Selection of crystals of space group I-4m2 by minimum direct gap

Which of 12 crystals of space group I-4m2 has a minimum direct gap of 0.470 eV, within a tolerance of 0.060 eV? To answer this, the minimum direct gap is computed for each candidate in turn with r2SCAN in VASP 6.6.1.

For all candidates, the mean atomic mass is available beforehand and appears in the table that follows.

| candidate | mean atomic mass (u) |
|---|---|
| AlGa2SbAs2 | 73.01 |
| Al2GaAs3 | 58.08 |
| HfSi2C3 | 45.12 |
| Be2Cd3TeS4 | 61.11 |
| Sc2AlInN4 | 35.97 |
| Ga2CuPS2 | 49.68 |
| KScAg4O4 | 57.95 |
| Ga3Sb2P | 80.61 |
| AlIn4As5 | 86.09 |
| CaMgNCl | 28.46 |
| Zn3Hg2Te5 | 123.53 |
| AlIn2As3 | 80.23 |

Among crystals of space group I-4m2, previous calculations indicate that a higher mean atomic mass generally accompanies a smaller minimum direct gap. The search is directed accordingly. For Sc2AlInN4, the first candidate, the minimum direct gap is found to be 2.008 eV. Because this value is above the target, the next calculation concerns AlIn4As5, whose mean atomic mass is higher, at 86.09 u. It returns 0.481 eV. Accordingly, this is the crystal sought, and no further candidates need to be examined.